For Zr2TiNiSi4 (Pm), the share of Si replaced by Ga is varied until the lattice parameter b is 3.75 Å within 0.01 Å. Each run is a PBEsol calculation in VASP. Calculations are available at 0, 6.25, 12.5 and 25 % and at no other settings.

The first run, at 0 %, gives 3.67 Å. 12.5 % comes next, because the first run, made at an extreme setting, gave too low a value and left settings on one side only. Result: 3.72 Å.

Drawing a straight line through the last two results puts the target near 20.0 %. Next run at 25 %, the nearest available, gives 3.75 Å. This is within the tolerance, so the search ends.

Runs described so far, listed in the order made:

| share replaced (%) | b (Å) |
|---|---|
| 0 | 3.67 |
| 12.5 | 3.72 |
| 25 | 3.75 |